**Screening films that contain tin for a chosen work function**

There are 8 films that contain tin to choose from. We want a work function of 4.21 eV, with a tolerance of 0.03 eV. Quantum ESPRESSO computes one candidate at a time with PBE.

From earlier calculations we have the following mean nearest-neighbour distances.

| candidate | crystal structure | film | mean nearest-neighbour distance (Å) |
|---|---|---|---|
| AuPdSn8(010) | C222 | 11.7 Å | 2.818 |
| NiCuAgSn(110) | F-43m | 6.6 Å | 2.650 |
| Ni2CuSn(001) | Cmcm | 8.6 Å | 2.562 |
| Si3Sn3S2O10(010) | – | 10 Å, S at the surface | 1.908 |
| Li5Sn2(0001) | R-3m | 13.2 Å | 2.807 |
| Sn5Sb(010) | Cm | 6.0 Å | 3.092 |
| Ti3Sn(111) | Cu3Au type | 7.2 Å | 2.856 |
| SiGeSn3C3(11-20) | R3m | 3.6 Å | 1.930 |

For films that contain tin, mean nearest-neighbour distances and work functions mostly move in opposite directions in earlier results. So a larger mean nearest-neighbour distance points to a smaller work function. The choice follows this rule.

The first candidate is Ni2CuSn(001). Its work function comes out as 4.65 eV.

The result lies above the target. So we move to a larger mean nearest-neighbour distance. Ti3Sn(111), with 2.856 Å, gives 4.20 eV.

That is the crystal we wanted. The search took two runs.